The question addressed here is which of 11 crystals of space group R32 has a transverse speed of sound of 1.902 km/s, within 0.100 km/s. The transverse speed of sound is calculated with PET-OMat-S in UPET 0.3.1 for one candidate at a time.

For each of the candidates, the mean nearest-neighbour distance is known from previous calculations, as summarised in the table that follows.

\begin{tabular}{lr}
\hline
candidate & mean nearest-neighbour distance (Å) \\
\hline
V3S2 & 2.3100 \\
Au5Sb & 2.9491 \\
K3Zn2HgSb3 & 3.0262 \\
Ti2TaN3 & 2.1748 \\
LiAgOs2O6 & 2.0038 \\
Cr3Ga2Mo3 & 2.4544 \\
Co5Mo3 & 2.3739 \\
Cr3Mo3Ge2 & 2.4494 \\
Nb3W5 & 2.6531 \\
CrCoO3 & 1.9448 \\
SiO2 & 1.6290 \\
\hline
\end{tabular}

Previous results for crystals of space group R32 suggest an opposing trend: where the mean nearest-neighbour distance is larger, the transverse speed of sound is mostly lower, and the search draws on this.

The first crystal calculated is CrCoO3, which gives 4.588 km/s. The result is too high, so a candidate with a larger mean nearest-neighbour distance is needed, and Au5Sb, at 2.9491 Å, gives 1.042 km/s. The last two results, joined by a straight line, point to a mean nearest-neighbour distance of about 2.7055 Å. The search therefore continues with Nb3W5, whose mean nearest-neighbour distance of 2.6531 Å is the closest among those left, and obtains 2.210 km/s. After three runs, the search ends without a match. Taken together with the rule that guided the selection, the results so far place the wanted crystal at a mean nearest-neighbour distance between 2.6531 Å and 2.9491 Å, yet none of the candidates still untried falls within that interval. The closest result obtained was that of Nb3W5, at 2.210 km/s.